The Debye temperature of crystals that contain scandium: locating a target value

The question to be answered is which of 13 crystals that contain scandium has a Debye temperature of 574.81 K, within 9.00 K. The Debye temperature is calculated for one candidate at a time with MACE-MPA-0 in MACE. Earlier calculations provide the volume per atom for every candidate, as given in the following table.

| candidate | volume per atom (Å³) |
|---|---|
| ScTaO4 (P2/c) | 12.0 |
| LaSc3O6 (R3) | 13.0 |
| LuScO3 (P-3m1) | 11.9 |
| LuScO3 (R-3c) | 13.5 |
| ScHfAlGa (Imma) | 18.6 |
| Sc2O3 (Pnma) | 10.6 |
| Sc2TeO6 (R-3) | 15.1 |
| ErScP2O8 (I-4m2) | 11.5 |
| ScCrGa2 (P4/mmm) | 16.6 |
| Sc2ZrO5 (Cmc2_1) | 14.0 |
| ScInC3N6 (R3c) | 14.2 |
| Sc2ZnGeO6 (P-6m2) | 11.7 |
| ScAlIn2N4 (I-4) | 14.2 |

Earlier results for crystals that contain scandium show that those with a larger volume per atom mostly have a lower Debye temperature. This is used to guide the choice of the next candidate.

For ScTaO4, taken first, the Debye temperature comes out as 467.18 K. The value lies below the target. A candidate with a smaller volume per atom is therefore needed, and Sc2O3, with 10.6 Å³, is calculated, giving 577.28 K. The target of 574.81 K is met by Sc2O3, for which 577.28 K is obtained. In all, two runs were needed.